**Searching among crystals that contain oxygen for a chosen elastic constant C11**

The aim is to find which of 16 crystals that contain oxygen has an elastic constant C11 of 307.0 GPa, within 10.0 GPa. The elastic constant C11 is calculated with PBEsol in the unnamed code, one candidate at a time.

The volume per atom of each candidate is already known from earlier calculations and is listed in the table below.

\begin{tabular}{lrr}
\hline
candidate & structure & volume per atom (Å³) \\
\hline
YTlO3 & R32 & 14.5 \\
CuBiO2 & R-3m & 17.1 \\
Sr2HfTaO6 & P4/mmm & 13.4 \\
CaLa2SiO6 & R-3 & 12.2 \\
CaWO4 & I4\_1/a & 12.8 \\
Y3ScO & Pm-3m & 22.1 \\
Ca6SiGeO2 & P4/mmm & 20.3 \\
Ba2TaAlO6 & Fm-3m & 12.5 \\
In2O & Pn-3m & 21.1 \\
LuAuO2 & P6\_3/mmc & 15.4 \\
KNa2AuO2 & I4mm & 18.1 \\
Y2ScAlO6 & R3 & 12.0 \\
HfO2 & Pa-3 & 11.4 \\
MgNiO3 & R-3 & 9.3 \\
MgO & P4\_2/mnm & 12.4 \\
MgZnSi2O6 & R3 & 8.9 \\
\hline
\end{tabular}

Among crystals that contain oxygen, a larger volume per atom has mostly gone together with a lower elastic constant C11 in earlier results, and the search uses this as a guide. Starting with LuAuO2, we obtain 184.8 GPa. As the result falls short of the target, we turn to a crystal with a smaller volume per atom, namely Y2ScAlO6 (12.0 Å³), which yields 308.5 GPa. Its result matches the target of 307.0 GPa within the tolerance, so the search stops after two runs with this crystal.